## Selecting from crystals of space group P4mm by density

Which of 12 crystals of space group P4mm has a density of 3.8 g/cm³, within 0.2 g/cm³? The density is calculated for one candidate at a time with PET-OMat-S in UPET.

The following table lists the known mean atomic mass of every candidate.

```
candidate	mean atomic mass (u)
La2Al6CuAu	70.0
Zn2SnAsP	71.1
NbCr2WN2	68.1
HfTiAg3	110.0
Ti5Al10Co	35.5
ScTaGe2Te2	104.4
NbAlCuRh	71.6
Al3CoPtIr	87.9
HfV2WN2	82.0
ZrHf2MoN4	75.0
AlGaCoPd	65.5
Co2Cu2SbAs	73.6
```

Guiding the choice is a trend seen in earlier results for crystals of space group P4mm: a higher mean atomic mass mostly goes with a higher density.

1. Starting with La2Al6CuAu, the calculation gives 5.7 g/cm³.
2. The next candidate, AlGaCoPd, has a lower mean atomic mass (65.5 u), as the last result was too high. It gives 8.2 g/cm³.
3. Against the rule of thumb, AlGaCoPd moved the result away from the target. Clearly the mean atomic mass is not the only factor, and the search goes on. With the value above the target, Ti5Al10Co is tried next for its lower mean atomic mass of 35.5 u. The result is 3.8 g/cm³.

That is close enough to 3.8 g/cm³, so the search stops after three runs.